To determine which of 11 single layers has an in-plane Young's modulus of 31 N/m (tolerance 4 N/m), successive PET-OMAD-S calculations were performed in UPET, one candidate at a time. The mean nearest-neighbour distance of each candidate, as obtained in earlier calculations, appears in the table below.

| candidate | mean nearest-neighbour distance (Å) |
|---|---|
| SnTeSe | 2.80 |
| WO2 | 2.03 |
| SnTe2 | 2.93 |
| TaSe2 | 2.58 |
| CaI2 | 3.11 |
| WMoS4 | 2.39 |
| GeBi2S4 | 2.69 |
| WMoSe4 | 2.52 |
| PtTe2 | 2.68 |
| GeBi2Te2Se2 | 2.91 |
| WMoTe4 | 2.72 |

For single layers, previous calculations indicate that those with a larger mean nearest-neighbour distance mostly have a lower in-plane Young's modulus, and the next candidate was chosen on this basis. For the first candidate, CaI2, the calculation gave 15 N/m. Since the value was too low, SnTe2 was calculated next, its mean nearest-neighbour distance of 2.93 Å being smaller. The result was 30 N/m. As the value lies within the tolerance, this is the crystal sought, found after two runs.